Band gap of Li4PC2N3 (Amm2) as a function of strain along [001] under uniaxial stress

This entry determines the strain along [001] under uniaxial stress at which the band gap of Li4PC2N3 (Amm2) reaches 2.156 eV, within 0.008 eV, using PBEsol calculations in VASP. The data cover the settings -1.2, 0, +1.2 and +2.4 % and no others.

A first calculation at 0 % returns 2.104 eV. Since one run cannot show the direction, a second is made at +2.4 % after this low value. It returns 2.214 eV.

Drawing a straight line through the two latest results puts the target near +1.1 %. At +1.2 %, the nearest setting, the result is 2.158 eV. That result meets the target of 2.156 eV within the tolerance, so no further runs are needed.